## Screening of crystals of space group R3m for a target elastic constant C33

Which of 15 crystals of space group R3m has an elastic constant C33 of 110.6 GPa, within 20.0 GPa, is determined by calculating the elastic constant C33 for one candidate at a time with MACE-MPA-0 in MACE. The table below lists the mean nearest-neighbour distance of each candidate, taken from earlier calculations.

```
candidate    mean nearest-neighbour distance (Å)
Ge4Te3Se                                  2.7368
AlGaSbAs                                  2.5352
Al2Ga3As2N3                               2.0838
ZnAlAsSe                                  2.4544
Al5P3N2                                   2.1192
ZnAlSbSe                                  2.5298
MnCdO2                                    2.1109
NbSi6C7                                   1.9158
HfTi2Ta2N5                                2.1725
NaAgIBr                                   2.9843
Be4CdTeS4                                 2.1766
Y2Sc2GaN5                                 2.2953
Mg4CdTe5                                  2.8149
YSc3AlN5                                  2.2405
ZnAlPSe                                   2.3895
```

A trend is known from earlier results for crystals of space group R3m: a larger mean nearest-neighbour distance mostly goes with a lower elastic constant C33. It is applied here to guide the choice. The first candidate is Y2Sc2GaN5, with a calculated elastic constant C33 of 351.2 GPa. A larger mean nearest-neighbour distance is sought because the last value is too high. The candidate Mg4CdTe5 (2.8149 Å) is taken and gives 56.1 GPa. A straight-line estimate through the last two results gives a mean nearest-neighbour distance of about 2.7189 Å. The nearest remaining candidate, Ge4Te3Se at 2.7368 Å, yields 29.7 GPa. The value obtained for Ge4Te3Se moved in the wrong direction, so the mean nearest-neighbour distance alone does not decide the outcome. Further candidates are calculated. With the result too low, AlGaSbAs is calculated next, as its mean nearest-neighbour distance of 2.5352 Å is smaller. The value obtained is 107.3 GPa. The target of 110.6 GPa is met, so this is the crystal that was looked for.